## Search among crystals of three elements for a target mean nearest-neighbour distance

Which of 10 crystals of three elements has a mean nearest-neighbour distance of 2.7275 Å, within 0.0300 Å? Mean nearest-neighbour distance is calculated for one candidate at a time with PBE in SIESTA. The candidates and their known mean atomic mass:

| candidate | mean atomic mass (u) |
|---|---|
| LaCo2B2 (I4/mmm) | 55.68 |
| In2SbAs (R3m) | 106.58 |
| HfGeO4 (Cmmm) | 52.52 |
| ZnAl2O4 (spinel) | 26.19 |
| LiPd2As (Heusler) | 73.68 |
| Ca2AsH (P4/mmm) | 39.02 |
| KSnO3 (P4mm) | 41.16 |
| AgAu3Sn4 (P2/m) | 146.70 |
| CdPd5As (P4/mmm) | 102.78 |
| Rb2PdCl4 (P4/mmm) | 59.88 |

The choice of the next candidate follows a trend seen in earlier results for crystals of three elements: a higher mean atomic mass mostly comes with a larger mean nearest-neighbour distance. HfGeO4 is calculated first. Result: 1.9750 Å. The result falls short of the target. The next choice, AgAu3Sn4, has a higher mean atomic mass of 146.70 u and gives 2.8744 Å. The result exceeds the target. The next choice, In2SbAs, has a lower mean atomic mass of 106.58 u and gives 2.7389 Å. The crystal sought has been found, after three runs.